Search among films that contain nitrogen for a target ionisation energy

Among 12 films that contain nitrogen, one with an ionisation energy of 5.9 eV (tolerance 0.1 eV) is sought. Candidates are calculated one by one using LDA in GPAW.

Earlier calculations give the following values of mean nearest-neighbour distance for the candidates.

```
candidate        crystal structure                    film  mean nearest-neighbour distance (Å)
Ge2SiN4(010)                P2_1/m                   4.5 Å                                 1.73
Al4As3N(10-10)                   –  14 Å, N at the surface                                 2.24
B5P3N2(110)                      –   8 Å, N at the surface                                 1.73
AlN(10-10)                wurtzite                   8.0 Å                                 1.81
SiGeN2O(010)                    Cc                   8.4 Å                                 1.68
SrHfN2(11-20)                 R-3m                   4.9 Å                                 2.23
NaCNO(11-20)                   R3m                   3.5 Å                                 1.44
YN(001)                  rock salt                   7.2 Å                                 2.33
Ge3N4(0001)                 P6_3/m                   7.7 Å                                 1.80
ZnGeN2(100)                 Pna2_1                   5.4 Å                                 1.79
Sc2InN3(110)                I4/mmm                   4.5 Å                                 2.13
B6AsP2N3(10-10)               P31m                   8.7 Å                                 1.62
```

The choice of candidates follows a trend seen earlier for films that contain nitrogen. Where the mean nearest-neighbour distance is larger, the ionisation energy is mostly lower.

Run 1: Al4As3N(10-10), 4.9 eV.

Since the result is below target, Sc2InN3(110) is chosen for its smaller mean nearest-neighbour distance of 2.13 Å. It gives 4.3 eV.

Contrary to the guiding rule, Sc2InN3(110) is further from the target. Other factors besides mean nearest-neighbour distance are involved, and the search goes on. Since the result is below target, ZnGeN2(100) is chosen for its smaller mean nearest-neighbour distance of 1.79 Å. It gives 5.9 eV.

That matches the target of 5.9 eV, so this crystal is the one sought. The search is complete after three runs.